## Selecting one of the crystals with the cubic perovskite structure by Young's modulus

Which of 13 crystals with the cubic perovskite structure has a Young's modulus of 188 GPa, within 10 GPa? I calculated the Young's modulus with PBEsol in SIESTA 5.4.2, one candidate at a time.

I start from the mean nearest-neighbour distances obtained in earlier calculations, which the table below gives for each candidate.

| candidate | mean nearest-neighbour distance (Å) |
|---|---|
| KPbBr3 | 3.18 |
| CsBaH3 | 2.78 |
| SrWO3 | 2.15 |
| NaAgF3 | 2.33 |
| MgSnO3 | 2.18 |
| CsTlI3 | 3.30 |
| KMnF3 | 2.25 |
| GeSnO3 | 2.19 |
| BaWO3 | 2.18 |
| BaFeO3 | 2.11 |
| CaWO3 | 2.13 |
| HfPbO3 | 2.23 |
| SrHfO3 | 2.22 |

I relied on a trend seen in earlier results for crystals with the cubic perovskite structure: where the mean nearest-neighbour distance is larger, the Young's modulus mostly falls.

A first run for SrWO3 gives 220 GPa.

Too high, so I looked for a larger mean nearest-neighbour distance and took KMnF3 (2.25 Å). The result is 72 GPa.

That is too low, so I turned next to a crystal with a smaller mean nearest-neighbour distance: MgSnO3, whose mean nearest-neighbour distance is 2.18 Å. It gives 184 GPa.

So this is the crystal that the search was meant to find, reached after three runs.